Screening films that contain magnesium by work function

From 10 films that contain magnesium, find one with a work function of 3.91 eV, to within 0.06 eV. Candidates are calculated singly with PBEsol in VASP 6.6.1. From earlier calculations, the candidates have the mean nearest-neighbour distances shown in the table.

| candidate | crystal structure | film | mean nearest-neighbour distance (Å) |
|---|---|---|---|
| Li5Mg2(110) | – | 11 Å, Mg at the surface | 3.022 |
| MgNi4S6(0001) | R-3 | 16.0 Å | 2.257 |
| MgZr3(111) | Cu3Au type | 10.2 Å | 2.999 |
| MgScZnPt(110) | – | 9 Å, Mg at the surface | 2.717 |
| Mg2AgPt(110) | P4/mmm | 8.8 Å | 2.693 |
| Mg3Pd(111) | Cu3Au type | 12.0 Å | 2.838 |
| MgCd2Ag9(111) | – | 7 Å, Cd at the surface | 2.877 |
| BaCaMg4(10-10) | – | 11 Å, Ba at the surface | 3.213 |
| Lu2MgGa(110) | Heusler | 7.5 Å | 3.007 |
| Mg3Au(0001) | P6_3/mmc | 4.2 Å | 2.749 |

Since earlier results for films that contain magnesium mostly pair a larger mean nearest-neighbour distance with a smaller work function, this trend directs the search.

Starting with MgCd2Ag9(111), the result is 4.49 eV. To bring the value down, Li5Mg2(110) is taken next, since its mean nearest-neighbour distance is larger (3.022 Å). The result is 3.57 eV. By a linear estimate from the last two results, the target lies at a mean nearest-neighbour distance near 2.968 Å. Closest among the rest is MgZr3(111), at 2.999 Å, which gives 4.08 eV. Above the target: a larger mean nearest-neighbour distance is needed, and Lu2MgGa(110), at 3.007 Å, gives 3.91 eV. Since this result meets the target within the tolerance, this crystal is the answer.